For Ge2SnAs (Pmm2), I'm looking for the pressure that gives a lattice parameter a of 5.27 Å ± 0.01 Å, using PBEsol in GPAW 26.7.0. The settings we could run are 0, 2, 4 and 8 GPa. Nothing in between was computed.

The first calculation, at 8 GPa, gives 5.21 Å. The value so far is too low. Since pressure usually shortens the lattice parameters, the next run goes to 4 GPa, which gives 5.28 Å. Close enough to the target of 5.27 Å. Done after two runs. For exactly 5.27 Å, interpolation between the runs gives roughly 4.57 GPa.